Using HSE06@PBE as run in GPAW 26.7.0, calculations are performed for ZrRuN2 (R-3m) at several values of the shear strain between [0001] and [1-100] until its band gap lies within 0.009 eV of 1.703 eV. Before these calculations, the structures were relaxed with a different method, PBEsol. Runs can be carried out only at 0, +1.2, +2.4 and +3.6 %, so the answer has to be found among these settings.

The search begins at 0 %, where the result is 1.720 eV.

With the first run at an extreme setting and its value too high, all remaining choices lay on one side. Of these, +2.4 % was taken next. Its result was 1.642 eV.

The runs at 0 % and +2.4 % fall on either side of the target, and so +1.2 %, lying between them, is chosen next. It yields 1.675 eV.

No available setting meets the target. The neighbouring settings 0 % and +1.2 % give results on either side of 1.703 eV, but both lie outside the tolerance. Of the two, 0 % comes closer, with 1.720 eV, and a linear interpolation between them places the target at about +0.5 %.